**How to pick, from crystals of four elements, a crystal with a chosen band gap**

We want to find, among 15 crystals of four elements, a crystal with a band gap of 0.51 eV, allowing 0.10 eV either way. The band gap is calculated for one candidate after another with PBEsol in CP2K.

Earlier calculations give the formation energy for every candidate, as shown in the following table.

\begin{tabular}{lr}
\hline
candidate & formation energy (eV/atom) \\
\hline
Hf2SiGeO8 (P2/m) & -2.827 \\
BaCr2SnO6 (P4/mmm) & -2.004 \\
Ga2In2SbAs3 (Cm) & -0.166 \\
Ca2TiRuO6 (P4/mmm) & -2.494 \\
KTaSO2 (P4mm) & -2.203 \\
SrCaTi2O6 (Imm2) & -3.262 \\
Zr3Ti3SiGe2 (P-62m) & -0.836 \\
RbK2TaO8 (I-4) & -1.545 \\
ScGa2InS6 (P-3m1) & -0.882 \\
Na2TaNbO6 (R-3) & -2.670 \\
BaCaTi2O6 (P4mm) & -3.217 \\
Y2AlGaN4 (R3m) & -1.173 \\
TaCo3Ru3W (P4mm) & -0.122 \\
BaCaZr2O6 (P4/mmm) & -3.304 \\
HfTiW2O8 (Pm) & -2.606 \\
\hline
\end{tabular}

For crystals of four elements, earlier results suggest that a higher formation energy usually goes with a smaller band gap. This helps us decide which candidate to try.

1. We start with KTaSO2. The calculation gives 2.18 eV.
2. Too high. The next candidate should have a higher formation energy, so we take Zr3Ti3SiGe2, at -0.836 eV/atom, and get 0.00 eV.
3. From a linear estimate through the last two points, the target lay near a formation energy of -1.156 eV/atom. The nearest candidate left was Y2AlGaN4, with -1.173 eV/atom. Its result was 0.49 eV.

We are now close enough to the target of 0.51 eV, and this crystal is the one we wanted.